The aim is to find the strain along [11-20] under uniaxial stress at which Ge2SnTeSe2 (P3m1) has a volume per atom of 27.246 Å³, within 0.010 Å³. Method: PBE in CP2K 2026.2. Calculations can be done at -0.75, 0, +0.75 and +1.5 % and at no other setting.

The first run, at 0 %, gives 27.148 Å³. The value so far is too low. Since stretching a crystal usually gives it more volume, the next setting is +1.5 %. It gives 27.279 Å³. With the target between 0 % and +1.5 %, +0.75 % is tried next. It gives 27.210 Å³. No available setting reaches 27.246 Å³ within the tolerance. The results for +0.75 % and +1.5 %, which are neighbours, enclose it. Of these, +1.5 % is closer, giving 27.279 Å³. Drawing a straight line between them, the target is met near +1.14 %.